### A screen of crystals of three elements by effective hole mass

The candidates are 10 crystals of three elements, and the target is an effective hole mass of 0.532 mₑ, within 0.060 mₑ. Calculations with PBE in GPAW 26.7.0 treat them one at a time. Values of the band gap, known from earlier calculations, are given for each candidate in the table below.

<table>
<tr><th>candidate</th><th>band gap (eV)</th></tr>
<tr><td>Tl2BrCl (P4mm)</td><td>1.993</td></tr>
<tr><td>Al3InO6 (Pm)</td><td>1.641</td></tr>
<tr><td>ScBS3 (R-3c)</td><td>1.351</td></tr>
<tr><td>Zn2As2O7 (C2/m)</td><td>1.779</td></tr>
<tr><td>MgPbS2 (R3m)</td><td>1.324</td></tr>
<tr><td>La4S3N2 (Pnnm)</td><td>1.177</td></tr>
<tr><td>AlBAs2 (P-4m2)</td><td>0.608</td></tr>
<tr><td>InAlSb2 (P-4m2)</td><td>0.330</td></tr>
<tr><td>Ge2SnS3 (Cm)</td><td>0.885</td></tr>
<tr><td>Ga3In2P5 (Cm)</td><td>0.982</td></tr>
</table>

Earlier results show a trend among crystals of three elements: the band gap and the effective hole mass mostly rise together, so a larger band gap points to a larger effective hole mass. The candidates are chosen accordingly. La4S3N2 comes first and gives 1.238 mₑ. The value is too high, which points to a smaller band gap. The next candidate, Ge2SnS3 at 0.885 eV, gives 0.481 mₑ. This is the crystal that matches 0.532 mₑ, found after two runs.